Dependence of the volume per atom of Ge2SnTe3 (P-3m1) on biaxial strain in the (0001) plane

The biaxial strain in the (0001) plane at which Ge2SnTe3 (P-3m1) has a volume per atom of 28.60 Å³ (tolerance 0.05 Å³) is determined from a series of PET-OMat-S calculations with UPET 0.3.1. Calculations are available only at -2, -1, 0, +1 and +2 %.

The first run, at +1 %, gives 29.17 Å³. It is known that stretching a crystal usually gives it more volume. As the value so far is too high, the search continued with 0 %. The result was 28.90 Å³. A straight line through the last two runs reaches the target at about −1.1 %. The nearest available setting is −1 %, which gives 28.63 Å³. This is within the tolerance of the target, and the search ends.